At which pressure does IrSn2 (fluorite) have a minimum optical phonon frequency of 143 cm⁻¹, within 1 cm⁻¹? To be answered by PBE calculations in SIESTA 5.4.2. Runs are available only at 0, 1, 2 and 4 GPa.

Initial setting 4 GPa, result 153 cm⁻¹. Result of the first run is above the target. That run already sat at the limit of the range, so the search can only move one way. 1 GPa gives 144 cm⁻¹. The result is close enough to 143 cm⁻¹. Search ends.